We sought the shear strain between [0001] and [11-20] at which the mean nearest-neighbour distance of Tl3SbTe3 (R3m) reaches 3.0128 Å, within 0.0002 Å, using PBEsol calculations in GPAW. No setting other than 0, +2.25, +4.5 and +6.75 % is accessible to the calculations.

The first run, at +6.75 %, gave 3.0033 Å.
The search began at an extreme setting. That run gave a value below the target. All remaining candidates therefore lie on one side. The next run, at +4.5 %, gives 3.0081 Å.
A straight line through the last two runs reaches the target at about +2.3 %. The nearest available setting is +2.25 %, which gave 3.0122 Å.
The last run approached the target but did not reach it. The next run, further along at 0 %, yielded 3.0128 Å.
This lies within the tolerance of the target value. No further runs are needed.